Here we go through 13 crystals that contain indium, calculating the maximum zone-centre phonon frequency without LO shift of one at a time with r2SCAN+D3(BJ) in GPAW, until one reaches 215.2 cm⁻¹ within 9.0 cm⁻¹.

The known mean atomic mass of each candidate is given in the following table.

```
candidate           mean atomic mass (u)
In2TeSe (P6_3mc)                   109.1
InSb (zinc blende)                 118.3
GaInSe2 (R3m)                       85.6
GaIn3Te4 (P3m1)                    115.6
InSe (P-6m2)                        96.9
LiInS2 (I-42d)                      46.5
In4Se3S (P3m1)                      91.0
In2SeS (R3m)                        85.2
LiInS2 (P3m1)                       46.5
InTe (rock salt)                   121.2
GaInS2 (P-6m2)                      62.2
In2SeS (P-3m1)                      85.2
In2SeS (P-6m2)                      85.2
```

For crystals that contain indium, earlier results suggest that as the mean atomic mass rises, the maximum zone-centre phonon frequency without LO shift tends to fall. That helps in choosing which candidate to try.

First we calculate GaInSe2 and obtain 274.9 cm⁻¹. Since the value is too high, we move to In2TeSe, which has a higher mean atomic mass (109.1 u). The result is 216.3 cm⁻¹. This crystal is the one we were looking for.